Biaxial strain in the (001) plane as a route to a target mean nearest-neighbour distance in Al2GeSe (I-42d)

The aim is to find the biaxial strain in the (001) plane at which Al2GeSe (I-42d) has a mean nearest-neighbour distance of 2.446 Å, within 0.001 Å. Each run is an MS1 calculation in VASP 6.6.1. The available settings are -2.4, -1.6, -0.8 and 0 %, and no others can be run.

Starting at 0 %, the calculation gives 2.468 Å.
The current result is too high, and stretching a crystal usually moves its atoms apart. The search therefore continues with -1.6 %, which gives 2.453 Å.
Drawing a straight line through the last two results puts the target near -2.35 %. The next run is at -2.4 %, the nearest setting available, and gives 2.446 Å.
That lies within the tolerance around the target of 2.446 Å. The search stops here.

The table below lists every run described above, in the order in which it was made.

| strain (%) | mean nearest-neighbour distance (Å) |
|---|---|
| 0 | 2.468 |
| -1.6 | 2.453 |
| -2.4 | 2.446 |